# Search over biaxial strain in its plane for a target film height in NbWTe4 (single layer)

At which biaxial strain in its plane does the film height of NbWTe4 (single layer) come to 3.698 Å, within 0.009 Å? We answer this with calculations using PET-OMAD-S in UPET 0.3.1. We restrict the calculations to the settings -1.5, 0, +1.5 and +3 %, since the setup admits no others.

The first run, at 0 %, gives 3.762 Å. Too high. A single run gives no direction, so we add a run at +3 %, which yields 3.638 Å. Drawing a straight line through the last two results, we expect the target at about +1.5 %. The run at +1.5 %, the nearest setting, yields 3.698 Å. The value falls within the tolerance. We stop the search.